# Finding a set density of states near the Fermi level among films that contain titanium

This entry searches 13 films that contain titanium for one with a density of states near the Fermi level of 0.352 states/eV per atom, within 0.040 states/eV per atom. Candidates are calculated one by one with PBE in VASP. From earlier calculations, the candidates have the following values of mean nearest-neighbour distance.

```
candidate	crystal structure	film	mean nearest-neighbour distance (Å)
TiBeCo2(110)	Heusler	7.9 Å	2.3472
TiIrSi2(010)	Pmc2_1	9.3 Å	2.4057
TiS(11-20)	WC type	9.8 Å	2.4400
TiNb(100)	Cmmm	6.5 Å	2.7624
Ti2RuRe(110)	Heusler	6.6 Å	2.6343
Ti2AlGa(110)	P4/mmm	4.0 Å	2.7573
TiCo(110)	–	8 Å, Ti at the surface	2.4815
TiVO4(100)	I-4m2	7.5 Å	1.8360
ZrTiSi2(100)	–	8 Å, Ti at the surface	2.5061
HfTi3N4(010)	C2/m	6.1 Å	2.0230
TiAs(11-20)	P6_3/mmc	3.6 Å	2.5076
TiNbMo2(001)	–	10 Å, Nb at the surface	2.6191
TiCu(11-20)	WC type	6.8 Å	2.6010
```

The choice follows a trend seen in earlier results for films that contain titanium. There, a larger mean nearest-neighbour distance mostly means a higher density of states near the Fermi level.

Starting with TiCo(110) gives a density of states near the Fermi level of 0.840 states/eV per atom.

Above the target. A smaller mean nearest-neighbour distance is needed, so TiIrSi2(010) comes next, with 2.4057 Å. Its result is 0.692 states/eV per atom.

That is too high. So the next candidate has a smaller mean nearest-neighbour distance: TiBeCo2(110), with 2.3472 Å. It gives 0.654 states/eV per atom.

A straight line through the last two points meets the target near a mean nearest-neighbour distance of 1.8823 Å. Among those left, TiVO4(100) is nearest with 1.8360 Å. Its result is 0.350 states/eV per atom.

That matches 0.352 states/eV per atom. Search done after four runs.